We screen 11 crystals that contain titanium for a minimum direct gap of 2.545 eV, allowing 0.070 eV, with sequential rev-vdW-DF2 calculations in VASP. All calculations use structures that we first relax with r2SCAN. We list the known mean atomic mass of the candidates below.

```
candidate   structure  mean atomic mass (u)
SrMgTi2O6        I4mm                    30
Ba3Ti2SnO9       Cmmm                    51
SrTi2PbO6        I4mm                    49
SrCaTi2O6        I4mm                    32
Ti2GaPt2Sb      I-42d                   113
BaSrTi2O6        I4mm                    42
TiO2             Pbcn                    27
TiGeO4           P321                    31
TiGeO4         Pmn2_1                    31
TiCu2HgS4       I-42m                    63
Hf3TiO8          Pmmm                    59
```

The choice of candidates follows a trend seen in earlier results for crystals that contain titanium. In these, a higher mean atomic mass usually comes with a smaller minimum direct gap.

We start with SrCaTi2O6 and obtain a minimum direct gap of 1.922 eV. The value falls short of the target. We therefore choose TiO2, whose mean atomic mass is lower at 27 u, and obtain 2.596 eV. This crystal fulfils the criterion, which concludes the search.